Finding the right strain along [0001] under uniaxial stress for a chosen volume per atom in CdZnS2 (R3m)

At which strain along [0001] under uniaxial stress does the volume per atom of CdZnS2 (R3m) reach 21.748 Å³, give or take 0.010 Å³? Calculations with PBEsol in Quantum ESPRESSO can answer that. The possible settings are -2.4, -1.6, -0.8 and 0 %. Runs at other values are not an option.

A first calculation at 0 % yields 21.884 Å³. The value so far is too high. Since stretching a crystal usually gives it more volume, the next setting to try is -0.8 %, which gives 21.825 Å³. Drawing a straight line through the last two results puts the target near -1.84 %. We take -1.6 %, the closest setting on offer, and get 21.754 Å³. With this result inside the tolerance, the search is complete after three runs.

All of the runs mentioned so far are collected below, in the order they were done.

```
strain (%),volume per atom (Å³)
0,21.884
-0.8,21.825
-1.6,21.754
```